A search was made for the biaxial strain in the (0001) plane at which the mean nearest-neighbour distance of CoNiSi4 (R-3m) equals 2.301 Å to within 0.001 Å, using PBEsol as implemented in Quantum ESPRESSO 7.5. Only the settings 0, +1, +2 and +3 % can be examined, as the runs are restricted to these values.

The search begins at 0 %, where the value is 2.289 Å. It is known that stretching a crystal usually moves its atoms apart. As the result so far was too low, the search continued with +2 %, yielding 2.301 Å. This lies within the tolerance, and the search ended there.